We want to know at which thickness of a film with (11-20) faces the minimum direct gap of ZnAlPS (R3m) comes to 2.22 eV, allowing a deviation of 0.06 eV. Calculations with mTASK in VASP give the answer. The structures used here come from an earlier relaxation with HSE06, not with the method of the present calculations. Keep in mind that the settings are fixed in advance. Only 5.7, 9.6, 13.4 and 17.2 Å can be used.

The first run, at 9.6 Å, gives 3.15 eV. The value is above the target. With only one run, the direction is not yet known, so we try 17.2 Å next, which gives 3.39 eV. Since the last step went the wrong way, the next run is at 5.7 Å, on the other side. The result is 2.22 eV. Since this is close enough to 2.22 eV, the search is complete.

For reference, the following table collects every run from this section in the order they were made.

```
thickness (Å)  minimum direct gap (eV)
9.6                               3.15
17.2                              3.39
5.7                               2.22
```